On the pressure required for a target lattice parameter c in Ni3Ir5Ge4 (Pmm2)

For Ni3Ir5Ge4 (Pmm2), the pressure is sought at which the lattice parameter c comes to 7.5649 Å, with a tolerance of 0.0030 Å. Each run uses PBEsol as implemented in the unnamed plane-wave code. The available runs are restricted to the settings 0, 2, 4 and 6 GPa.

At 0 GPa, the first run yields 7.6077 Å. As the current value is too high and pressure usually shortens the lattice parameters, the search moves to 2 GPa. The result there is 7.5852 Å. A linear estimate from the last two runs places the target near 3.8 GPa. The closest setting available, 4 GPa, yields 7.5636 Å. The result agrees with the target of 7.5649 Å within the tolerance, so no further run is needed.